Which biaxial strain in the (0001) plane gives the target band gap for YIn2BiO6 (P-3m1)

To find out which biaxial strain in the (0001) plane brought the band gap of YIn2BiO6 (P-3m1) to 1.38 eV (within 0.02 eV), I did a series of calculations in GPAW 26.7.0 with PBEsol. The set of settings open to calculation was 0, +1.5, +3 and +4.5 %, and nothing else.

The first run, at +3 %, gave 1.50 eV.

This was too high. With only one result I could not tell which way to move, so the second run was at +4.5 %, giving 1.66 eV.

A linear estimate from the previous two points gave about +1.9 %. I ran the nearest available setting, +1.5 %, which gave 1.37 eV.

With that run inside the tolerance, the search was complete after three runs.